Search over biaxial strain in the (001) plane for a target volume per atom in Si2Ge3SnN8 (Imm2)

The aim here is to find the biaxial strain in the (001) plane at which Si2Ge3SnN8 (Imm2) has a volume per atom of 9.812 Å³, within 0.020 Å³. The volume per atom was calculated with PBEsol in GPAW. The setting can take only the values -2, -1, 0, +1 and +2 %, and no other values were available for the calculations.

A first run at 0 % gives 9.952 Å³. Our value is too high. We know that stretching a crystal usually gives it more volume, so the next setting to try is -1 %, and it yields 9.849 Å³. The last step went in the right direction but not far enough, so the next run goes further, to -2 %. It gives 9.746 Å³. Settings -2 % and -1 % are adjacent, and their results enclose the target of 9.812 Å³. Neither is close enough, however. The best available choice is -1 %, which gives 9.849 Å³. Drawing a straight line between the two results, one would expect the target near -1.4 %.